Which of 10 crystals of space group Pa-3 has a shear modulus of 40.3 GPa, to within 3.0 GPa? The shear modulus is calculated for one candidate after another with PBE+D3(BJ) in VASP 6.6.1.

Listed here is mean nearest-neighbour distance for the candidates, as found in earlier calculations.

| candidate | mean nearest-neighbour distance (Å) |
|---|---|
| RuSe2 | 2.4696 |
| TiS2 | 2.4360 |
| NiTe2 | 2.6050 |
| ZrTe2 | 2.9027 |
| PtAs2 | 2.4523 |
| SiS2 | 2.3234 |
| HfS2 | 2.5497 |
| ZrSe2 | 2.6974 |
| PtS2 | 2.3963 |
| GeS2 | 2.4419 |

For crystals of space group Pa-3, earlier results indicate that shear modulus mostly falls where mean nearest-neighbour distance is larger. The search uses this to pick candidates.

For the first candidate, GeS2, the shear modulus comes out at 21.7 GPa. The value lies below the target. A candidate with a smaller mean nearest-neighbour distance is needed. SiS2, at 2.3234 Å, gives 62.8 GPa. Joining the last two results by a straight line gives a mean nearest-neighbour distance of about 2.3883 Å. PtS2, with 2.3963 Å, is nearest among those left and yields 47.7 GPa. Next, TiS2 is chosen, since its mean nearest-neighbour distance of 2.4360 Å lies nearest to the 2.4320 Å given by a straight line through the last two results. It gives 38.0 GPa. Being within the tolerance, this crystal concludes the search.